At which biaxial strain in the (0001) plane does the volume per atom of ScAuO2 (P6_3/mmc) come to 14.1 Å³, within 0.1 Å³? Calculations with PBEsol, performed in Quantum ESPRESSO 7.5, are used to answer this. Calculations are available only at the following settings: -1.5, 0, +1.5 and +3 %.

An initial run is made at 0 % and gives 13.6 Å³. The value so far is too low. Since stretching a crystal usually gives it more volume, the next run uses +3 %, which gives 14.1 Å³. This is within the tolerance of the target, and the search ends.